This search aimed to find, among 10 films with (100) faces that contain oxygen, one whose electron affinity came within 0.090 eV of 2.352 eV. Each candidate was calculated in turn with PBEsol using GPAW. Before the search, the band gap of every candidate was available from earlier work, and these values were tabulated as follows.

| candidate | crystal structure | film | band gap (eV) |
|---|---|---|---|
| Bi2Se2O(100) | P4/nmm | 8.1 Å | 0.768 |
| CsCNO(100) | Pnma | 11.7 Å | 4.402 |
| ScAlO3(100) | C2/m | 12.3 Å | 4.213 |
| MgGe3SnO8(100) | – | 10 Å, Sn at the surface | 3.348 |
| TiGeO4(100) | Imm2 | 7.4 Å | 3.574 |
| BaTa2O6(100) | Pbam | 9.1 Å | 2.741 |
| LaNbSi2O8(100) | I-4m2 | 6.9 Å | 2.633 |
| HfGeO4(100) | I-4m2 | 7.7 Å | 2.751 |
| NaGeNO(100) | Pca2_1 | 5.6 Å | 2.218 |
| Hf5S2O8(100) | – | 12 Å, S at the surface | 1.425 |

For films with (100) faces that contain oxygen, a larger band gap had mostly coincided with a smaller electron affinity in earlier results, so candidates were selected with this in mind.

The search began with HfGeO4(100), which gave 3.933 eV. Since the result was too high, the next candidate was chosen with a larger band gap. This was CsCNO(100) (4.402 eV), which gave 1.430 eV. From the last two results, a straight line suggested a band gap of about 3.794 eV. Among those left, TiGeO4(100) was nearest at 3.574 eV, and its result was 4.359 eV. A straight line through the last two results gave about 4.141 eV for the band gap at the target. The candidate left closest to this was ScAlO3(100), at 4.213 eV, and it gave 2.291 eV. It was thus the crystal the search had aimed at, and no further candidates were examined.